Question: at which pressure does the band gap of Pb5Te4S (I4/mmm) reach 0.622 eV, within 0.006 eV? We answer this with SCAN calculations in VASP. Structure relaxation was done separately, with PBE. Only the settings 0, 0.5, 1, 1.5 and 2 GPa are available for runs.

At 2 GPa, the first calculation gives 0.500 eV. Run one sat at the edge of the available settings. The value it gave was too low. So the search can only move one way from here. Next up is 1 GPa, which gives 0.560 eV. A straight line through the last two points hits the target near -0.03 GPa. Running at 0 GPa, the closest setting, gives 0.620 eV. The result falls within the tolerance. The search is done, with three runs in total.